Aim of these runs: find the biaxial strain in the (001) plane at which the mean nearest-neighbour distance of LiCdAu2Pt4 (Pmmm) comes to 2.6957 Å within 0.0030 Å. Method: LDA, program: VASP. I can only run the calculations at -1.2, 0, +1.2 and +2.4 %.

At 0 % the first run gives 2.7226 Å. The last result is too high, and stretching a crystal usually moves its atoms apart. I therefore chose −1.2 % as the next setting. Result: 2.6945 Å. Close enough to 2.6957 Å. I stop the search after two runs.